### Searching over the pressure for a target band gap in ScAlGa2N4 (Pm)

The task is to find the pressure at which ScAlGa2N4 (Pm) has a band gap of 3.02 eV, allowing a deviation of 0.01 eV. To do so, we perform calculations with LDA in GPAW. The crystal structures used here had previously been relaxed with r2SCAN. It should be kept in mind that runs are possible at 0, 2, 4 and 6 GPa and at no other settings.

We begin at 0 GPa and obtain 2.84 eV.
With the first run at an end of the range and its result too low, the remaining candidates lie on one side. 4 GPa is run next and gives 2.96 eV.
The last two runs define a straight line, which crosses the target at approximately 6.0 GPa. At the nearest available setting, 6 GPa, we obtain 3.02 eV.
Since this value is close enough to the target of 3.02 eV, the search is complete. It took three runs.